The volume per atom of MgZnSe2 (P-6m2) as a function of strain along [0001] under uniaxial stress

The question here concerns MgZnSe2 (P-6m2): for what strain along [0001] under uniaxial stress is its volume per atom equal to 23.081 Å³, within 0.020 Å³? I address it with PET-MAD-S 1.6+D3(BJ), as implemented in UPET 0.3.1. The available data are limited to the settings 0, +1, +2 and +3 %.

The first run, at 0 %, gives 22.955 Å³.

It is known that stretching a crystal usually gives it more volume. With the current value too low, this points me towards +2 %, where the result is 23.218 Å³.

A straight line through the last two runs reaches the target at about +1.0 %. The nearest available setting is +1 %, and there I obtain 23.087 Å³.

This meets the target of 23.081 Å³ within the tolerance, which concludes the search.